At which pressure does the maximum zone-centre phonon frequency without LO shift of BaMoO3 (cubic perovskite) reach 577.00 cm⁻¹, within 2.00 cm⁻¹? We answer this with PBEsol calculations in VASP. The choice of settings is limited to 0, 2, 4 and 6 GPa.

The search begins at 0 GPa, with a result of 560.72 cm⁻¹. The first result, taken at an end of the range, was too low. This leaves only one direction open. Running with 2 GPa gives 576.60 cm⁻¹. The deviation from the target of 577.00 cm⁻¹ is within the tolerance, so no further runs are needed.